It was to be determined at which biaxial strain in the (111) plane the density of OsSi (P2_13) comes to 12.99 g/cm³ within 0.04 g/cm³. Calculations were performed with CP2K 2026.2 at the PBE level. Calculations can be performed only at the following settings: -2, -1, 0, +1 and +2 %.

The starting point was +1 %, for which 13.07 g/cm³ was found. A value that is too high has been obtained up to this point. Since stretching a crystal usually lowers its density, the setting +2 % is selected next, and the result is 12.88 g/cm³. No setting is found that meets the tolerance. The results for the neighbouring settings +1 % and +2 % enclose the target of 12.99 g/cm³ without reaching it closely enough. The best result, 13.07 g/cm³, is recorded for +1 %. Linear interpolation gives about +1.4 % as the point where the target would be met.